### ZrHfN2 (P4mm): volume per atom against biaxial strain in the (001) plane

For ZrHfN2 (P4mm), the biaxial strain in the (001) plane is adjusted until the calculated volume per atom lies within 0.040 Å³ of 11.720 Å³. All runs use PET-MAD-S 1.6 in UPET. Runs can be performed at -2, -1, 0, +1 and +2 %, and at no other setting.

A first calculation at +1 % returns 12.097 Å³. Present result: too high. Relevant relation: stretching a crystal usually gives it more volume. Next setting: 0 %. Result at 0 %: 11.897 Å³. A straight line through the last two runs reaches the target at about −0.9 %. The nearest available setting is −1 %, which gives 11.701 Å³. The result lies within the tolerance, so the search ends here.